### The mean nearest-neighbour distance of HfTiSiC (R3m) as a function of biaxial strain in the (0001) plane

Calculations with r2SCAN, done in VASP, are used to find the biaxial strain in the (0001) plane at which the mean nearest-neighbour distance of HfTiSiC (R3m) comes to 2.342 Å, within a tolerance of 0.002 Å. For reference, the available settings are 0, +1.5, +3 and +4.5 %, and no others.

The search starts at 0 %, with a result of 2.316 Å.

So far the result is too low, and stretching a crystal usually moves its atoms apart. The search therefore continues with +3 %, and the value becomes 2.341 Å.

The result meets the target within the tolerance, which ends the search after two runs.